# Finding a chosen volume per atom among crystals of two elements

Using the unnamed code with PBEsol+U, candidates among 12 crystals of two elements are calculated one by one until one has a volume per atom of 16.061 Å³, within 0.300 Å³.

For each candidate the table gives the mean atomic mass, which is known beforehand.

```
candidate   structure  mean atomic mass (u)
Li2S         P6_3/mmc                 15.31
TiO2           rutile                 26.62
GeO2           rutile                 34.88
GdRu3      Cu3Au type                115.11
TiO2         P4_2/mnm                 26.62
SiO2         P4_2/mnm                 20.03
HfO2         P4_2/mnm                 70.16
SiO2           rutile                 20.03
GdIr3      Cu3Au type                183.48
GeO2         P4_2/mnm                 34.88
VO          rock salt                 33.47
Cu3N        ReO3 type                 51.16
```

Guide for the choice: in earlier results for crystals of two elements, mean atomic mass and volume per atom mostly rise together.

Starting with GeO2 (P4_2/mnm), the volume per atom comes out at 9.425 Å³. The result is below target. Next comes GdRu3, whose mean atomic mass is higher at 115.11 u, and it gives 16.080 Å³. Close enough to 16.061 Å³, so this crystal is the answer. Stopped after two runs.